For RuP2 (Pnnm), we want a shear modulus of 152 GPa (within 1 GPa) and ask which share of Ru replaced by Os gives it. Calculations with PBEsol in the unnamed code were used to find out. The runs were limited to 0, 25, 50, 75 and 100 %, so no other settings were available to us.

The run at 100 % comes out at 164 GPa.

The value from the first run, at the extreme setting, was too high. With only one direction left to go, we moved on to 75 %. This run gave 160 GPa.

Following a straight line through the two latest points, the target should be at roughly 25 %. At 25 %, the closest setting available, we get 152 GPa.

This meets the target: at 25 %, the value is 152 GPa, which is close enough to 152 GPa. We needed three runs in total.